Looking for a target formation energy among crystals that contain tungsten

Goal: among 14 crystals that contain tungsten, find one whose formation energy is −0.9813 eV/atom, allowing 0.1000 eV/atom either way. We run PBEsol in VASP for one candidate at a time. Here is the mean nearest-neighbour distance of each candidate, taken from earlier calculations.

```
candidate   structure  mean nearest-neighbour distance (Å)
TiWO5          Pmn2_1                                 1.81
MnFe4W         P6_3mc                                 2.38
NaW2O6          Fm-3m                                 2.01
HfTa2WO8          P-1                                 2.02
ScWC2        P6_3/mmc                                 2.19
Nb6WC2O5         P3m1                                 2.20
TaIrWMo         F-43m                                 2.73
Ti3Al2W3C4      P-3m1                                 2.21
Ta5WC6           C2/m                                 2.21
NiW            P4/mmm                                 2.63
TaW3         P4_2/mmc                                 2.61
Sr2MgWSe6        I4/m                                 2.64
Ta4WMo3N8        C2/m                                 2.18
WSi3O8           Cmmm                                 1.81
```

The choice is guided by a trend seen in earlier results for crystals that contain tungsten: the ones with a larger mean nearest-neighbour distance mostly have a higher formation energy.

1. Our first calculation is for NaW2O6. The result is −2.2513 eV/atom.
2. That is too low, so we pick a crystal with a larger mean nearest-neighbour distance next: Ti3Al2W3C4, whose mean nearest-neighbour distance is 2.21 Å. It gives −0.5400 eV/atom.
3. A linear estimate based on the last two results lands at a mean nearest-neighbour distance of about 2.16 Å. The nearest remaining candidate, Ta4WMo3N8 (2.18 Å), gives −0.8930 eV/atom.

This crystal meets the target of −0.9813 eV/atom within the tolerance, and the search ends.